Among 10 crystals of space group Pn-3m, a crystal with a volume per atom of 22.523 Å³, within 0.300 Å³, was sought. The volume per atom was calculated for one candidate at a time with PBEsol in Quantum ESPRESSO.

For all candidates, the mean atomic mass is already known and is given in the following table.

| candidate | mean atomic mass (u) |
|---|---|
| Na2O | 20.7 |
| K3LiO2 | 26.0 |
| LiCu3O2 | 38.3 |
| Hg3As2 | 150.3 |
| Cd3As2 | 97.4 |
| Zn3As2 | 69.2 |
| Hg2O | 139.1 |
| Cu2Se | 68.7 |
| Ba2ClF3 | 61.2 |
| Mg3Sb2 | 63.3 |

For crystals of space group Pn-3m, earlier results indicate that the volume per atom tends to be larger when the mean atomic mass is higher. This was used to select the next candidate.

The calculation for LiCu3O2, taken first, yields 10.343 Å³. Since the value falls short of the target, Hg2O was taken next because of its higher mean atomic mass of 139.1 u. The result is 22.594 Å³. The result matches the target of 22.523 Å³ within the tolerance, so this is the crystal sought.